The task is to find a crystal among 10 crystals that contain molybdenum whose formation energy is −0.3279 eV/atom. A deviation of 0.0200 eV/atom is allowed. We calculate one candidate after another with PET-OMAD-S in UPET 0.3.1.

The mean atomic mass is already known for each candidate. The table lists it.

| candidate | structure | mean atomic mass (u) |
|---|---|---|
| TiMoN | Pmn2_1 | 52.6 |
| VMo3 | Fm-3m | 84.7 |
| Ti3Mo3Si4 | Amm2 | 54.4 |
| MoPN3 | Amm2 | 33.8 |
| V2Mo | I4/mmm | 65.9 |
| TiMo3CN | Imm2 | 60.3 |
| ZrTiMo2Si4 | Pmm2 | 55.4 |
| TaWMo2Si4Ge4 | Imm2 | 80.0 |
| WMo | P4/nmm | 139.9 |
| TiPtMo6 | Pm-3 | 102.3 |

We know something about crystals that contain molybdenum from earlier results. Their mean atomic mass and formation energy mostly rise together. So a candidate with a higher mean atomic mass likely has a higher formation energy.

The first calculation is for WMo. It gives −0.0044 eV/atom. The last result is too high. We therefore try TiPtMo6, whose mean atomic mass of 102.3 u is lower. This gives −0.1021 eV/atom. We are above the target. Next is TaWMo2Si4Ge4, with a lower mean atomic mass of 80.0 u. Its result is −0.3355 eV/atom. The tolerance is met. We have found the crystal we were looking for.